## Locating the biaxial strain in the (110) plane at which TiO2 (rutile) attains a given minimum direct gap

The aim was to find the biaxial strain in the (110) plane for which TiO2 (rutile) has a minimum direct gap of 1.88 eV, to a tolerance of 0.01 eV. Calculations were carried out with PBE in GPAW. Runs are available at -1.2, 0, +1.2 and +2.4 % and at no other settings.

An initial calculation at 0 % returned 1.85 eV. The value is too low, and one point alone does not indicate the direction of the trend. A second run at +2.4 % gave 1.78 eV. From a linear estimate through the last two runs, the target should be reached at roughly −1.0 %. At −1.2 %, the closest accessible setting, the value was 1.88 eV. The result is within the tolerance, and no further runs were needed. In total the search took three runs.